Target: a band gap of 1.19 eV for InP (wurtzite), within 0.01 eV. Setting varied: biaxial strain in the (10-10) plane. Each run is calculated with r2SCAN in VASP. The workflow accepts -2.4, -1.6, -0.8 and 0 % as settings and no others.

The search starts at 0 %, where the result is 1.11 eV. Only settings on one side of the first run remain, since that run sat at the end of the range and fell below the target. Running -1.6 % gives 1.19 eV. The target of 1.19 eV is met within the tolerance after two runs.